For MgCdS2 (Cm), the share of S replaced by Te giving a maximum zone-centre vibration frequency of 346.57 cm⁻¹ within 0.30 cm⁻¹ is searched for, using r2SCAN as implemented in the unnamed plane-wave code. The settings considered here are restricted to 0, 25, 50, 75 and 100 %.

Starting at 25 %, the calculation gives 345.95 cm⁻¹. Since the value is too low and the direction of change is not yet known, a second calculation is carried out at 0 %, yielding 346.58 cm⁻¹.

This lies within the tolerance, and the search was concluded after two runs. By interpolation between the runs, the target of exactly 346.57 cm⁻¹ is placed at about 0.4 %.